At what share of B replaced by Al is the lattice parameter a of B2AsP (P-4m2) equal to 3.4653 Å, within 0.0300 Å? We answer with PBEsol runs in Quantum ESPRESSO. We may compute the crystal at 0, 25, 75 and 100 % and at no other setting.

We begin at 75 % and obtain 3.7864 Å. One run above the target fixes no direction, so a second is made at 0 %, giving 3.2859 Å. By a straight line through the last two runs, the target lies at about 27 %. Running 25 %, the closest available, yields 3.4631 Å. This lies within the tolerance, so the search ends after three runs.